## Identifying a crystal with a specified minimum direct gap among crystals that contain phosphorus

Calculations with HSE06@PBE in GPAW 26.7.0 were used to find which of 9 crystals that contain phosphorus has a minimum direct gap of 2.19 eV, within 0.07 eV. We calculated one candidate at a time. All structures were first relaxed with PBE, a method other than the one used here.

The following table lists the mean atomic mass, which is known for every candidate.

| candidate | mean atomic mass (u) |
|---|---|
| AlGa3B2P6 (Cm) | 37 |
| Ga2InP3 (Cm) | 58 |
| CaMgPI (R3m) | 56 |
| Ba3BiP (P-6m2) | 130 |
| Ga2B2PN3 (Cm) | 29 |
| K4HgP2 (R-3m) | 60 |
| Al4Sb2AsP (Pm) | 57 |
| Ga4InAs4P (Cm) | 72 |
| Al5GaP6 (Cm) | 33 |

Among crystals that contain phosphorus, a higher mean atomic mass mostly goes with a smaller minimum direct gap, according to earlier results. We use this to guide the search. For the first candidate, Ga2InP3, the minimum direct gap came out as 1.50 eV. The value was too low. The next candidate, Al5GaP6, has a lower mean atomic mass of 33 u, and it gave 2.80 eV. The last two results define a straight line that reaches the target at a mean atomic mass of about 45 u. The nearest remaining candidate, AlGa3B2P6 with 37 u, gave 2.17 eV. It is therefore the crystal that was looked for. The search required three runs.